To determine the share of Si replaced by Sn at which Si3Ge3N8 (Pm) attains a mean nearest-neighbour distance of 1.7694 Å, within 0.0070 Å, a series of PET-OMat-S calculations was carried out in UPET 0.3.1. Calculations are available only at 0, 33.3, 66.7 and 100 %, so the search is confined to these settings.

The first calculation, at 33.3 %, gives 1.8024 Å.

The result lies above the target. To find out which way to go, a further run at 100 % was performed, which gives 1.9095 Å.

The straight line connecting the two latest results crosses the target at about 13 %, and the nearest available choice, 0 %, gives 1.7715 Å.

That result falls within the tolerance, which brought the search to an end.

All runs mentioned in the preceding account are summarized below in their original order.

| share replaced (%) | mean nearest-neighbour distance (Å) |
|---|---|
| 33.3 | 1.8024 |
| 100 | 1.9095 |
| 0 | 1.7715 |